A target volume per atom among crystals of space group P3m1

Which of these 12 crystals of space group P3m1 has a volume per atom of 20.96 Å³, give or take 0.80 Å³? We go through them one by one, computing the volume per atom with PET-MAD-S 1.6 in UPET. The table below gives the mean atomic mass, which we already have for each candidate.

| candidate | mean atomic mass (u) |
|---|---|
| Al3Ga3AsN5 | 36 |
| AlGa2BAs4 | 60 |
| In3Sb2P | 103 |
| Ga4Sb2AsP | 79 |
| AlGaInAs3 | 73 |
| CuAgAu4Sn6 | 139 |
| Al3CuIr | 67 |
| AlGa3Sb4 | 90 |
| Ta2Mo2CN3 | 76 |
| Al2GaInSb4 | 91 |
| Ga5In3Sb8 | 104 |
| Ti3VAl2N2 | 35 |

Among earlier results for crystals of space group P3m1, those with a higher mean atomic mass mostly have a larger volume per atom, so that is what guides the choice here.

Beginning with AlGaInAs3, we get a volume per atom of 24.70 Å³. The result is too high, so a crystal with a lower mean atomic mass comes next: AlGa2BAs4, with a mean atomic mass of 60 u. It gives 20.50 Å³. This is the one we wanted, and the search ends after two runs.